Which pressure gives CaCN2 (R-3m) a mean nearest-neighbour distance of 1.5140 Å, within 0.0030 Å? Calculations with PBEsol in CP2K 2026.2 will tell us. Here the choice is fixed in advance: a run is possible at 0, 5, 10 and 20 GPa and at no other setting.

Our first run is at 20 GPa, and it returns 1.4899 Å. Here is the reasoning. The value is too low, and pressure usually brings the atoms closer together. Following that, we pick 5 GPa and get 1.5262 Å.

If the change were linear, the target would be at about 10.0 GPa. Nearest to that is 10 GPa, and the run there gives 1.5119 Å. Close enough to 1.5140 Å, and the search ends after three runs.